Finding the right band gap among crystals that contain cadmium

This search goes through 14 crystals that contain cadmium looking for a band gap of 1.644 eV (tolerance 0.070 eV). Each candidate is calculated on its own, using PBE in GPAW. Each candidate's mean nearest-neighbour distance is known from previous calculations and listed below.

| candidate | mean nearest-neighbour distance (Å) |
|---|---|
| CdPb2Se3 (Immm) | 2.9356 |
| CdCu2SnTe4 (I-42m) | 2.6653 |
| Zn3CdSe4 (Amm2) | 2.5052 |
| Cd4BiAsCl2 (P3m1) | 2.7415 |
| GaCdS2Cl (P2/m) | 2.5005 |
| Mg3Cd2O5 (R-3m) | 2.1946 |
| MgZn5Cd2Te8 (P3m1) | 2.7086 |
| Mg3CdSe2S2 (P3m1) | 2.5159 |
| Li2Cd4AuPt (R3m) | 2.7791 |
| Cd3Pb3Te3Se2S (Cm) | 2.9394 |
| CdFeCo2 (P4/mmm) | 2.5216 |
| Cd3Pd (Cu3Au type) | 2.9997 |
| MgZnCdS3 (P3m1) | 2.4269 |
| CdSnBiSb (R3m) | 2.8570 |

Among crystals that contain cadmium, a larger mean nearest-neighbour distance mostly goes with a smaller band gap in earlier results. We use that to guide the choice. We started with CdSnBiSb. Its band gap comes out at 0.000 eV. Too low, so we chose MgZnCdS3, with a smaller mean nearest-neighbour distance of 2.4269 Å. It gives 1.618 eV. That settles it: this is the crystal we were looking for.